Calculations with PBE+D3(BJ) in VASP are carried out at several settings of pressure in order to determine where the volume per atom of Hf3Ta2Te2Se8 (P3m1) reaches 23.078 Å³, within 0.050 Å³. Runs can be carried out at 0, 0.5, 1, 1.5 and 2 GPa only.

The first run, at 0 GPa, gives 23.643 Å³. At this stage the result is too high. It is known that pressure lowers the volume per atom. The search therefore moves to 1 GPa, where the calculated value is 23.063 Å³. As this lies within the tolerance, the search terminates here.